We look for the pressure that brings the lattice parameter a of LiNbS2 (P6_3/mmc) to 3.33 Å, with a tolerance of 0.01 Å, using PBE calculations in VASP. The set of available settings is limited to 0, 2, 4 and 8 GPa.

Starting at 0 GPa, we obtain 3.37 Å.

Our value is too high. It is known that pressure usually shortens the lattice parameters, so the search continues with 4 GPa. This gives 3.33 Å.

This is within the tolerance, so the search stops here.